Goal: find, among 12 crystals that contain aluminium, a crystal whose bulk modulus is 174.9 GPa give or take 5.0 GPa. Method: MACE-MPA-0, code: MACE 0.3.16, one crystal per run. The following table collects the formation energy of the candidates from earlier calculations.

| candidate | structure | formation energy (eV/atom) |
|---|---|---|
| TiAl8CoNi4 | P2/m | -0.5316 |
| Al3CoNiPt | C2/m | -0.7152 |
| Mg5Al3 | Amm2 | 0.0172 |
| HfTiAlCuO6 | R3 | -2.7881 |
| Al4SbAs2P | Pmm2 | -0.4100 |
| Al3CoNiCu | Amm2 | -0.3403 |
| AlGaBAs3 | C222_1 | -0.1431 |
| TaNbAl2O8 | I-4m2 | -2.9079 |
| ScAlGa2N4 | Cmmm | -0.7783 |
| Sc3AlN | Pm-3m | -1.1038 |
| Al2Co3Cu3 | Fmmm | -0.1676 |
| AlCoCuRu | F-43m | -0.1181 |

Among crystals that contain aluminium, a higher formation energy mostly goes with a lower bulk modulus, according to earlier results. This tells us where to look first.

For Sc3AlN, the first candidate, the bulk modulus is 104.8 GPa. Too low. The next candidate is HfTiAlCuO6, with a lower formation energy of -2.7881 eV/atom, and it gives 172.2 GPa. That is close enough to 174.9 GPa, and this crystal is the one we were after.